## Finding the biaxial strain in the (110) plane that gives ZnHg4Te5 (I-4m2) a chosen volume per atom

We seek the biaxial strain in the (110) plane at which ZnHg4Te5 (I-4m2) has a volume per atom of 35.80 Å³, to within 0.03 Å³, and we use PBE in Quantum ESPRESSO 7.5 to find it. The setting must come from the list 0, +0.75, +1.5 and +2.25 %, as these are the only values at which a run is possible.

The search opens with a run at 0 %. It yields 35.44 Å³. So far the value is too low. Given that stretching a crystal usually gives it more volume, the search turns to +1.5 %, where the calculation yields 35.80 Å³. The result is close enough to the target of 35.80 Å³, so no further run is needed.